At what strain along [100] under uniaxial stress does Si4Ge3C (Amm2) attain a volume per atom of 17.706 Å³, to within 0.030 Å³? Calculations with PET-OMAD-S in UPET are used to answer this. Calculations are available only at the following settings: -3, -1.5, 0, +1.5 and +3 %.

The first run, at 0 %, gives 18.012 Å³.

The result up to this point is too high. Given that stretching a crystal usually gives it more volume, the setting −3 % is examined next. It gives 17.714 Å³.

With this result inside the tolerance, the search is complete after two runs.